**Adjustment of biaxial strain in the (0001) plane for a prescribed Fermi velocity of VS2 (CdI2 type)**

For VS2 (CdI2 type), the biaxial strain in the (0001) plane is to be found at which the Fermi velocity equals 2.943 ×10⁵ m/s to within 0.050 ×10⁵ m/s. The question is answered by calculations with LDA, using Elk 10.4.9. The crystal structures had been relaxed with PBE+D3(BJ) before these calculations. No settings other than 0, +1.2, +2.4 and +3.6 % were considered in the calculations.

A first run is made at 0 %. It gives 3.581 ×10⁵ m/s.

A value that was too high was obtained in the first run, which used one of the two extreme settings. The remaining candidates all lay on one side, and +2.4 % was taken next. The result was 2.939 ×10⁵ m/s.

The target 2.943 ×10⁵ m/s is thereby reached within the tolerance, and no further runs were made.